The target is a mean nearest-neighbour distance of 2.102 Å for HfN (zinc blende), with a tolerance of 0.001 Å. The setting varied is biaxial strain in the (110) plane, and each point is calculated with PBEsol in GPAW 26.7.0. Runs are restricted to -1, 0, +1 and +2 %, with no intermediate settings possible.

A first calculation at 0 % returns 2.113 Å. The value so far is too high. Since stretching a crystal usually moves its atoms apart, the next run uses -1 %, which gives 2.102 Å. With the result this close to 2.102 Å, within the tolerance, no further runs are needed. The search took two runs.